The question here is which shear strain between [100] and [001] gives Ca2Sn5Pb (Pmmm) a mean nearest-neighbour distance of 3.2835 Å, within 0.0030 Å. It is answered by a series of PET-MAD-S 1.6 calculations in UPET. Calculations are available only at the settings 0, +1.5, +3 and +4.5 %.

Starting at 0 %, the calculation produces 3.3403 Å. First run: extreme setting, value too high. Only the settings on one side remain, so +1.5 % comes next. Result: 3.3276 Å. A further step in the same direction is needed, as the target was not yet reached. At +3 %, the result is 3.3066 Å. A linear estimate from the last two results places the target near +4.7 %. The closest setting that can be used is +4.5 %, and it yields 3.2845 Å. This meets the target of 3.2835 Å within the tolerance, and the search concludes after four runs.